The aim was to find which of 9 crystals that contain bismuth had a mean nearest-neighbour distance of 2.98 Å, within 0.03 Å. The mean nearest-neighbour distance was calculated with PBEsol in VASP for one candidate at a time. Values of the mean atomic mass, already known for every candidate, are given in the table below.

| candidate | structure | mean atomic mass (u) |
|---|---|---|
| In5BiSb3P | R3m | 118 |
| CaBiAsO6 | P312 | 47 |
| BiSbP2O8 | Pm | 43 |
| Li3BiTe3 | R3c | 88 |
| GaBi | NiAs type | 139 |
| Cs2NaBiF6 | P4/mmm | 61 |
| LiPdRhBi | F-43m | 106 |
| CuPdSnBi | P3m1 | 124 |
| LiBiSe2 | P4mm | 93 |

Earlier results for crystals that contain bismuth showed that those with a higher mean atomic mass mostly had a larger mean nearest-neighbour distance, and this guided the choice of candidates.

The first calculation, for BiSbP2O8, yielded 1.64 Å. Being too low, the result led to the choice of GaBi, a crystal with a higher mean atomic mass of 139 u, which yielded 2.96 Å. The value agreed with the target of 2.98 Å, so this crystal was taken as the one sought.